Among 11 crystals that contain aluminium, one with a formation energy of −0.278 eV/atom, within 0.030 eV/atom, is sought. Candidates are calculated one at a time with PBE in Quantum ESPRESSO 7.5. Earlier calculations give the volume per atom of each candidate, as listed in the table below.

| candidate | structure | volume per atom (Å³) |
|---|---|---|
| AlPb3 | Cu3Au type | 29.105 |
| YScAl2Ga4N8 | I-4m2 | 12.605 |
| AlInAsP | R3m | 24.931 |
| AlGa2SbAs2 | Imm2 | 25.729 |
| Al2GaSbAs2 | Cm | 25.635 |
| Mn2Al2GaSi | P4mm | 14.497 |
| V2Al | P4_2/mnm | 13.963 |
| AlIn2P3 | I-4m2 | 24.360 |
| Al2BP2N | P3m1 | 14.402 |
| AlGaIn2O4 | P-6m2 | 12.639 |
| ScAl2In2N5 | R3m | 13.542 |

For crystals that contain aluminium, earlier results show that a larger volume per atom mostly goes with a higher formation energy, and this guides the choice.

For AlGaIn2O4, the first candidate, the formation energy comes out as −1.750 eV/atom. The result is too low, which points to a larger volume per atom. The next candidate is therefore AlPb3, with a volume per atom of 29.105 Å³, and it gives 0.169 eV/atom. A straight line through the last two results puts the target at a volume per atom of about 25.270 Å³. Of the crystals left, AlInAsP comes nearest, at 24.931 Å³, and gives −0.351 eV/atom. A linear estimate from the last two results places the target near a volume per atom of 25.517 Å³. The closest remaining candidate is Al2GaSbAs2 (25.635 Å³), which gives −0.327 eV/atom. Since the result is too low, AlGa2SbAs2 is taken next, with its larger volume per atom of 25.729 Å³. It gives −0.282 eV/atom. The crystal sought is thus found, its value meeting the target of −0.278 eV/atom within the tolerance.